Calculations with PET-OMat-S+D3(BJ) in UPET show at which share of In replaced by Ga the lattice parameter a of InN (zinc blende) comes to 4.6451 Å, within 0.0200 Å. We can compute results at 0, 25, 50, 75 and 100 %, and at no other setting.

We start at 0 %. The result is 5.0145 Å.

The search started from an extreme setting. That run gave a value that was too high. All remaining settings therefore lie on one side. The next choice was 25 %, which gave 4.8875 Å.

The last two runs define a straight line. It meets the target near 73 %. The nearest setting we can use is 75 %, which gives 4.6415 Å.

This is within the tolerance, and the search ends.